The band gap of KAg2PS4 (I-42m) is to be brought to 1.00 eV, within 0.01 eV, by choosing the pressure. The calculations use VASP with PBEsol. Calculations can be done at 0, 2, 4 and 6 GPa and at no other setting.

At 6 GPa, the first run gives 0.93 eV. A value that is too low at the outermost setting leaves a single direction open. The search therefore continues with 2 GPa and obtains 1.09 eV. By a linear estimate from the last two runs, the target lies at about 4.3 GPa. The next run is at 4 GPa, the nearest available setting, and gives 1.00 eV. This agrees with 1.00 eV to within the tolerance, and the search is complete.